Choosing from crystals that contain germanium by effective electron mass

I looked for a crystal among 12 crystals that contain germanium with an effective electron mass of 0.123 mₑ within 0.020 mₑ, calculating one candidate at a time with PBE in CP2K.

Previous calculations provide the band gap for all candidates, as follows:

```json
[
  {"candidate": "GeSn3O8", "structure": "P2", "band gap (eV)": 0.61},
  {"candidate": "SiGe2SnO8", "structure": "P3", "band gap (eV)": 2.67},
  {"candidate": "HfGeO4", "structure": "F-43m", "band gap (eV)": 4.57},
  {"candidate": "YInSiGeO7", "structure": "P1", "band gap (eV)": 3.06},
  {"candidate": "In4GeO8", "structure": "C2/m", "band gap (eV)": 0.81},
  {"candidate": "Ge3Sn3N8", "structure": "Imm2", "band gap (eV)": 0.30},
  {"candidate": "PbGeO3", "structure": "R32", "band gap (eV)": 0.92},
  {"candidate": "Hf2SiGeO8", "structure": "I-4m2", "band gap (eV)": 4.60},
  {"candidate": "SiGeSnN4", "structure": "P2_1/m", "band gap (eV)": 1.61},
  {"candidate": "Hf2GeO6", "structure": "Immm", "band gap (eV)": 0.83},
  {"candidate": "Hf2GeN4", "structure": "Pm", "band gap (eV)": 1.27},
  {"candidate": "HfGeN2", "structure": "C2/m", "band gap (eV)": 0.88}
]
```

In earlier results for crystals that contain germanium, the effective electron mass was mostly larger where the band gap was larger. I took this as the guide for the search.

For HfGeO4, the first candidate, the result is 0.759 mₑ. The result is above the target, so I took Ge3Sn3N8, with a smaller band gap of 0.30 eV. It gives 0.091 mₑ. A linear estimate through the last two results puts the band gap at about 0.50 eV. The nearest remaining crystal, GeSn3O8 at 0.61 eV, gives 0.129 mₑ. That meets the target of 0.123 mₑ, and the search stops after three runs.